## Finding the pressure that gives LaCoO3 (cubic perovskite) a chosen mean nearest-neighbour distance

Using PET-OMat-S in UPET, I searched for the pressure at which LaCoO3 (cubic perovskite) has a mean nearest-neighbour distance of 2.078 Å, with a tolerance of 0.001 Å. It should be said that runs could only be carried out at 0, 1.5, 3 and 6 GPa, and no intermediate settings were considered.

Starting at 1.5 GPa gives a value of 2.070 Å. It is known that pressure usually brings the atoms closer together. As the result up to this point was too low, this pointed towards 0 GPa, which gave 2.079 Å.

This is close enough to 2.078 Å to meet the tolerance, and so the search ended. An interpolation between the runs suggests that exactly 2.078 Å corresponds to about 0.17 GPa.